For LaS (rock salt), the strain normal to the plane depends on the biaxial strain in the (001) plane. The aim is to find the setting that gives 0.21 % within a tolerance of 0.05 %, and r2SCAN calculations in the unnamed plane-wave code are used for this. The settings at which a calculation may be performed are restricted to -2, -1, +1 and +2 %.

First, the calculation is carried out at +2 %. The result is -0.47 %.

It is known that a crystal that is stretched in a plane usually gets thinner across it. With the current value too low, the setting is therefore moved to +1 %, and -0.23 % is obtained.

Drawing a straight line through the two most recent results places the target at about -0.8 %. The calculation is carried out at -1 %, the setting closest to this, giving 0.23 %.

The target of 0.21 % is thus met within the tolerance, and the search is complete after three runs.

For reference, every run is summarized below in the order of execution.

| strain (%) | normal strain (%) |
|---|---|
| 2 | -0.47 |
| 1 | -0.23 |
| -1 | 0.23 |